Which of 11 crystals that contain tin has a density of states near the Fermi level of 0.368 states/eV per atom, within 0.010 states/eV per atom? The density of states near the Fermi level is calculated for one candidate at a time with rVV10 in VASP. All structures had first been relaxed with PBEsol. The properties were then calculated with another method. Below, the candidates are listed together with their mean atomic mass, which is known beforehand.

| candidate | structure | mean atomic mass (u) |
|---|---|---|
| ZnCuSn2O6 | R3 | 46.23 |
| CuAu2Pd3Sn2 | Pmm2 | 126.77 |
| VGeSn | Fdd2 | 80.76 |
| InAu2Pd3Sn2 | Pmm2 | 133.18 |
| Ag3PtSn4 | P2/m | 124.19 |
| PtSn4 | Ccce | 133.98 |
| GaFe4Os2Sn | Amm2 | 99.03 |
| CoAu2Pd3Sn2 | Pmm2 | 126.19 |
| Cu3PtSn4 | P2/m | 107.57 |
| NiAu2Pd3Sn2 | Pmm2 | 126.16 |
| Li3PtSn4 | P2/m | 86.34 |

For crystals that contain tin, earlier results give a useful rule: when the mean atomic mass is higher, the density of states near the Fermi level is mostly lower. The choice below follows this rule. The first calculation is for ZnCuSn2O6 and gives 0.408 states/eV per atom. The value exceeds the target, so a crystal with a higher mean atomic mass comes next. For VGeSn, with 80.76 u, the result is 0.677 states/eV per atom. Here the rule of thumb fails. The result for VGeSn moved away from the target, so the mean atomic mass is not the whole story. We keep searching. To lower the result, we choose a higher mean atomic mass. The candidate Ag3PtSn4 (124.19 u) gives 0.369 states/eV per atom. The result lies within the tolerance around the target, which makes this crystal the answer to the search.